## The band gap of crystals of space group P6_3/mmc: locating a target value

We have 10 crystals of space group P6_3/mmc. We look for one with a band gap of 0.545 eV, within 0.100 eV. Each candidate is calculated separately with HSE06@PBE, using GPAW 26.7.0. Structure relaxation was done earlier, with rev-vdW-DF2.

Each candidate comes with a known mean atomic mass, shown in the table.

| candidate | mean atomic mass (u) |
|---|---|
| MoS2 | 53 |
| ZnO | 41 |
| WO2 | 72 |
| AlN | 20 |
| C | 12 |
| PbSe | 143 |
| BN | 12 |
| WS2 | 83 |
| GaTe | 99 |
| GaN | 42 |

To choose, we look at earlier results for crystals of space group P6_3/mmc. There, a smaller band gap mostly goes with a higher mean atomic mass.

For ZnO, the first candidate, we get 2.393 eV. The value exceeds the target. Next is GaTe, with a higher mean atomic mass, namely 99 u. The calculation gives 0.592 eV. So this is the crystal we wanted. The search took two runs.